The goal is a maximum zone-centre phonon frequency without LO shift of 361.3 cm⁻¹, within 10.0 cm⁻¹, among 11 crystals of space group Pm-3m. Each candidate is calculated in turn, using SevenNet-0 in SevenNet 0.13.0. Known values of the bulk modulus, taken from earlier calculations, are given for all candidates in the table.

```
candidate  bulk modulus (GPa)
Eu3GaO                   59.5
Ba3GeO                   37.0
Mg3GaN                   55.6
Sr3InO                   47.6
Pd3RuSi8                128.8
SrSn3Te4                 37.6
Zn4Te3Se                 54.1
Ge4Te3Se                 61.5
Ta3VC4                  335.7
CoPd3Si8                127.0
Mg3ZnO4                 149.2
```

For crystals of space group Pm-3m, earlier results mostly pair a higher bulk modulus with a higher maximum zone-centre phonon frequency without LO shift. Candidates are picked with this in mind.

1. We start with Sr3InO, which gives 250.6 cm⁻¹.
2. Since the result falls short, the next pick has a higher bulk modulus: CoPd3Si8 at 127.0 GPa, yielding 362.6 cm⁻¹.

This crystal is the one sought, so the search ends after two runs.